Which of 10 crystals of space group R-3m gives a mean nearest-neighbour distance of 2.5161 Å? We accept results within 0.0400 Å. Calculations use MACE-MPA-0 in MACE, one candidate at a time. For all candidates, the mean atomic mass is known in advance:

```
candidate   mean atomic mass (u)
NdCuO2                        60
SrPbTe2                      138
Al6O                          25
RbGdSe2                      100
MgGa2N2                       38
AlInP2                        51
ZnNi                          62
Y4Ti3SnO14                    38
TaV                          116
Li3Zn2                        30
```

The choice is guided by earlier results for crystals of space group R-3m. They show that a higher mean atomic mass mostly comes with a larger mean nearest-neighbour distance.

1. First up is Al6O, with a mean nearest-neighbour distance of 2.1248 Å.
2. Below target. The next choice is NdCuO2, with a higher mean atomic mass of 60 u. Its result is 1.9664 Å.
3. The result for NdCuO2 does not follow the trend. The mean atomic mass is not the only thing that counts. Since the value is too low, we look for a higher mean atomic mass. RbGdSe2 has 100 u. It gives 3.0726 Å.
4. This is too high. So we pick a crystal with a lower mean atomic mass: ZnNi, at 62 u. It gives 2.5259 Å.

This crystal meets the target of 2.5161 Å within the tolerance. We stop here, after four runs.